At which pressure does ScNbO4 (P-4m2) reach a mean nearest-neighbour distance of 2.004 Å, within 0.001 Å? We determine this by PBE calculations with Quantum ESPRESSO. The runs can only be carried out at the following settings: 0, 5, 10, 15 and 20 GPa.

At 15 GPa, the first calculation gives 1.999 Å.
Known from physics: pressure usually brings the atoms closer together. With the current value too low, the search moves to 10 GPa and obtains 2.004 Å.
With this, the target of 2.004 Å is met within the tolerance, and the search stops.